**The share of Sb replaced by Te at which MgTiNi2Sb2 (I-42d) reaches a set lattice parameter a**

The lattice parameter a of MgTiNi2Sb2 (I-42d) depends on the share of Sb replaced by Te. The aim is a value of 5.9583 Å, within 0.0006 Å. The runs use r2SCAN in the unnamed plane-wave code. Calculations are available only at 0, 6.25, 12.5 and 25 %.

The starting point is 6.25 %. There the value is 5.9564 Å. The target is higher than this. To learn which way to go, a second run is made at 0 %. It yields 5.9523 Å. The direction was wrong. The next setting is 25 %, on the opposite side. It yields 5.9633 Å. A linear estimate gives about 13.6 %. The run is made at 12.5 %, as close as the settings allow. The result is 5.9586 Å. This is within the tolerance. The search ends here.